This protocol describes a search for the strain along [0001] under uniaxial stress at which the transverse strain of Nb4InC3 (P6_3/mmc) equals −0.262 % within 0.050 %. All runs use SevenNet-l3i5 in SevenNet 0.13.0. Each run must use one of the settings -1.6, -0.8, +0.8 and +1.6 %. Other settings are not available.

The first run, at −1.6 %, gives 0.545 %. Known from physics: a crystal that is stretched in one direction usually shrinks across it. With the current value too high, the search moves to −0.8 % and obtains 0.265 %.

From a linear estimate through the two most recent runs, the target should lie at about +0.71 %. The next run is at +0.8 %, the nearest available setting, and gives −0.256 %. This lies within the tolerance around the target of −0.262 %, so the search ends after three runs.